Target: an effective hole mass of 1.675 mₑ for NbReS4 (single layer), within 0.040 mₑ, set by biaxial strain in its plane. Runs use PBE in FLEUR. Calculations are available only at 0, +0.8, +1.6 and +2.4 %.

Starting at 0 % gives 2.300 mₑ.

The first run used an extreme setting and gave a value that is too high, which leaves settings on one side only. The next is +1.6 %, giving 1.651 mₑ.

The result is within the tolerance, so the search stops here, after two runs.